The aim is to find, among 12 crystals of space group P-1, one with a formation energy of -1.310 eV/atom to within 0.030 eV/atom. Candidates are calculated one after another using PBEsol in VASP.

Earlier calculations give the volume per atom of each candidate, as listed below.

```
candidate    volume per atom (Å³)
Li4GeO4                     9.810
MnAs4                      17.757
La2C2BrN4Cl                15.987
AlAuPt2F12                 13.332
Rb4GeO4                    20.876
CaMg5W2O12                 10.856
K4PbO4                     20.725
KLi3PbO4                   12.325
NaMnO2                     10.687
AlCuPt2F12                 12.415
In2PO5                     12.541
AlAgPt2F12                 13.269
```

Guided by earlier results for crystals of space group P-1, in which a larger volume per atom mostly came with a higher formation energy, the search picks its candidates accordingly. The search starts with CaMg5W2O12, whose formation energy is found to be -2.607 eV/atom. A larger volume per atom is needed after this low result, and MnAs4, at 17.757 Å³, is calculated next, giving -0.117 eV/atom. The last two results, on a straight line, point to a volume per atom near 14.451 Å³. Among the candidates not yet calculated, AlAuPt2F12 (13.332 Å³) lies nearest and gives -1.714 eV/atom. This is too low, so a crystal with a larger volume per atom comes next: La2C2BrN4Cl, whose volume per atom is 15.987 Å³. It gives -1.290 eV/atom. This crystal is therefore the one sought, and the search ends.